How the biaxial strain in the (10-10) plane sets the density of PtTe (R-3m)

Using rev-vdW-DF2 in VASP 6.6.1, we will search for the biaxial strain in the (10-10) plane at which the density of PtTe (R-3m) comes to 11.878 g/cm³, allowing a deviation of 0.020 g/cm³. Keep in mind that runs can only be done at the following settings: -3.6, -2.4, -1.2 and 0 %.

Our first try is at 0 %, and it gives 11.567 g/cm³.

So far the value is too low. Since stretching a crystal usually lowers its density, the next setting should lie on the side this points to, so we try -2.4 %. It gives 11.865 g/cm³. Since this lies within the tolerance, no further runs are needed.